Using PBEsol in Quantum ESPRESSO 7.5, candidates from 13 crystals of 5 elements are calculated one after another to find a mean nearest-neighbour distance of 2.3601 Å, within 0.0300 Å.

For every candidate, the known mean atomic mass is given in the following table.

```
candidate      structure  mean atomic mass (u)
Mg8Hg4Te7Se4S       P3m1                 93.25
SrHfNbPbO6         F-43m                 66.22
CuAgHgSnTe4          I-4                125.14
Ba2Co2S2OF2       I4/mmm                 56.74
AlGaIn2As2P2        Fmm2                 67.27
ZnAl3GaCdO8          R3m                 32.60
KSrSiO3F           P-6m2                 31.69
Ba3SrTaNbS9         P3m1                 70.80
KSrGeO3F           P-6m2                 38.05
LaYScAlO6             R3                 39.57
NaLiMoSnO6            R3                 34.06
Mg2Zn2Te2SeS          Pm                 68.20
AlGa2InAs3P           Pm                 67.12
```

In earlier results for crystals of 5 elements, the mean nearest-neighbour distance is mostly larger where the mean atomic mass is higher. This is used to choose the next candidate.

For Ba3SrTaNbS9, the first candidate, the mean nearest-neighbour distance comes out as 2.5750 Å. With the result too high, Ba2Co2S2OF2 is chosen for its lower mean atomic mass of 56.74 u. It yields 2.3805 Å. This crystal is the one the search was looking for, found after two runs.